Which of 9 crystals of two elements has a density of 6.683 g/cm³, within 0.200 g/cm³? We calculate the density one candidate at a time with optB86b-vdW in VASP.

Known values of mean atomic mass for the candidates are as follows.

```
candidate,mean atomic mass (u)
ZrTe (WC type),109
RbH (rock salt),43
TiAl3 (I4/mmm),32
AlAg (P3m1),67
NbN (wurtzite),53
MnMo (CsCl type),75
ZnCo (WC type),62
TaN (NiAs type),97
Ta2S5 (Cmmm),75
```

Earlier results for crystals of two elements show that a higher mean atomic mass mostly goes with a higher density, which guides the choice of candidates. For RbH, the first candidate, the density comes out as 2.738 g/cm³. The value is too low. Next comes AlAg, with a higher mean atomic mass of 67 u, giving 6.712 g/cm³. This is the crystal sought, and the search ends after two runs.